I searched for the strain along [100] under uniaxial stress that gave HfSiO4 (Ima2) a transverse strain of 0.29 % within 0.03 %, calculating each setting with SevenNet-0 in SevenNet. The set of settings open to calculation was -1, -0.5, +0.5 and +1 %, and nothing else.

The first run, at +0.5 %, gave −0.15 %. The result so far was too low, and a crystal that is stretched in one direction usually shrinks across it. That pointed to −1 % as the next setting, which gave 0.31 %. That was within the tolerance of the target, so the search stopped there.